This search sought the biaxial strain in the (001) plane giving TiNb3CN3 (P4/mmm) a strain normal to the plane of -0.41 %, within 0.10 %. All runs used PET-OMat-S with UPET. Runs were possible only at -2, -1, +1 and +2 %.

Run 1 was made at -1 % and gave 0.50 %. The value so far was too high. Since a crystal that is stretched in a plane usually gets thinner across it, the next run used +1 %, which gave -0.46 %.

This was close enough to -0.41 % to end the search. In total it took two runs. The runs, interpolated, gave about +0.90 % as the setting for exactly -0.41 %.